At which thickness of a film with (100) faces does the band gap of Ga3In2As5 (C2) reach 0.666 eV, within 0.040 eV? Calculations with PBEsol in GPAW 26.7.0 answer this. The available settings are 4.6, 9.2, 13.8 and 18.5 Å, and no others.

Start at 4.6 Å. The result is 0.000 eV.

The first value was too low, and it came from an end setting. Only one direction is open. The next run uses 9.2 Å and gives 0.678 eV.

This is within the tolerance of the target value. We stop here after two runs.